## Determination of the pressure at which ScAl2 (cubic Laves) attains a target density

The question addressed was at which pressure the density of ScAl2 (cubic Laves) attains 3.18 g/cm³, within 0.01 g/cm³. It was answered by PBE calculations performed with Quantum ESPRESSO. Calculations can be performed only at the following settings: 0, 2.5, 5 and 10 GPa.

A first calculation was made at 2.5 GPa, yielding 3.10 g/cm³. A value that is too low has been obtained up to this point. Since pressure raises the density, the setting 10 GPa is selected next, and the result is 3.32 g/cm³. According to a straight line through the last two runs, the target lies at about 5.2 GPa. The closest setting available, 5 GPa, gave 3.18 g/cm³. The target of 3.18 g/cm³ is thus met within the tolerance, and the search is ended after three runs.